**Screening of crystals of space group Cm for a target mean nearest-neighbour distance**

Target: a mean nearest-neighbour distance of 3.0250 Å, within 0.0300 Å, among 8 crystals of space group Cm. Each candidate is calculated in turn with rev-vdW-DF2 in CP2K 2026.2.

The candidates, with their known mean atomic mass:

\begin{tabular}{lr}
\hline
candidate & mean atomic mass (u) \\
\hline
AlB3P2N2 & 18.7 \\
GaB3P2N2 & 24.0 \\
InB3P2N2 & 29.7 \\
Ge2BiSb3Te8 & 124.3 \\
Ga5Sb2As3 & 81.7 \\
NbMoS4 & 52.8 \\
Nb3MoS8 & 52.6 \\
TaWS4 & 82.2 \\
\hline
\end{tabular}

Previous results for crystals of space group Cm indicate that a higher mean atomic mass mostly comes with a larger mean nearest-neighbour distance. Candidates were chosen with this in mind. The first candidate is Nb3MoS8, with a mean nearest-neighbour distance of 2.4604 Å. To bring the result up, TaWS4 is calculated next, with a higher mean atomic mass of 82.2 u. It gives 2.4289 Å. The result for TaWS4 moved away from the target, against the rule of thumb. So the mean atomic mass is not all that counts. The search continues. Since the last value falls short of the target, a candidate with a higher mean atomic mass is chosen. Ge2BiSb3Te8 (124.3 u) gives 3.0069 Å. With this, a crystal matching the target of 3.0250 Å is identified. The search ends here.